Finding the right biaxial strain in its plane for a chosen electron affinity in Sn2SeS3 (single layer)

At which biaxial strain in its plane does the electron affinity of Sn2SeS3 (single layer) reach 5.280 eV, give or take 0.006 eV? Calculations with revPBE in GPAW 26.7.0 can answer that. Before these calculations, the structures had been relaxed with PBE. Only 0, +0.75, +1.5 and +3 % are available as settings for the runs.

To begin with, a run at +1.5 % gives 5.220 eV. It is too low so far, but one run alone cannot tell us which way to move. A second run at +0.75 % gives 5.187 eV.

The linear estimate from the last two runs is about +2.86 %. The nearest setting to that is +3 %, and the run there gives 5.279 eV. This meets the target of 5.280 eV within the tolerance, so no further runs are needed. In all, the search took three runs.